The question addressed here is what biaxial strain in the (001) plane gives Ba2CuO3 (Immm) an extinction coefficient at 193 nm of 0.723, within 0.006. It is answered by a sequence of PBEsol calculations in VASP. Calculations are available only at the following settings: 0, +1.2, +2.4 and +3.6 %.

A first calculation at 0 % returns 0.702. At the extreme setting used first, the value was too low. This leaves only the settings on one side to be tried. The run at +1.2 % gives 0.726. This lies within the tolerance around the target of 0.723, and the search ends after two runs. An interpolation between the calculated points places the exact value of 0.723 at roughly +1.05 %.